Search over strain along [001] under uniaxial stress for LaB6 (Pm-3m). Goal: density 4.718 g/cm³ ± 0.006 g/cm³. Each run uses PBEsol in the unnamed code. The available settings are limited to 0, +1, +2 and +3 %.

Starting at 0 %, the calculation gives 4.803 g/cm³. The last result was too high. Given that stretching a crystal usually lowers its density, +1 % is chosen next. It yields 4.761 g/cm³. A straight line through the last two runs reaches the target at about +2.0 %. The nearest available setting, +2 %, gives 4.718 g/cm³. The target is 4.718 g/cm³, and this result is within tolerance. The search ends after three runs.